Which strain along [001] under uniaxial stress gives the target minimum direct gap in Si2GeO6 (C222)

Aim: find the strain along [001] under uniaxial stress at which Si2GeO6 (C222) has a minimum direct gap of 4.681 eV, within 0.007 eV. Method: vdW-DF-cx, run in VASP 6.6.1. The structures used here were relaxed in advance at the PBEsol level. The choice is restricted to 0, +1, +2 and +3 %.

Starting at 0 %, the value comes out at 4.771 eV. Since the first run sat at the edge of the available settings and its value was too high, the remaining settings all lie on one side. Of these, +2 % is tried next and gives 4.686 eV. That meets the target of 4.681 eV within the tolerance, so no further runs are needed.